This section concerns the biaxial strain in the (0001) plane needed for the maximum zone-centre phonon frequency without LO shift of AlBO3 (R-3c) to reach 1318.36 cm⁻¹, within a tolerance of 7.00 cm⁻¹. I ran PBEsol calculations in Quantum ESPRESSO at successive settings. Calculations can be carried out only at the following settings: -3, -1.5, 0, +1.5 and +3 %.

The initial calculation at 0 % resulted in 1247.73 cm⁻¹. The result is too low, but one point cannot show the direction of change, so I added a run at +3 %. This gave 1183.60 cm⁻¹.

A straight line through the last two runs reaches the target at about -3.3 %. The nearest available setting is -3 %, which gave 1317.88 cm⁻¹. The result agrees with the target within the tolerance, and the search was complete after three runs.

The complete sequence of runs described above is listed in the following table.

| strain (%) | max. phonon at Γ, no LO shift (cm⁻¹) |
|---|---|
| 0 | 1247.73 |
| 3 | 1183.60 |
| -3 | 1317.88 |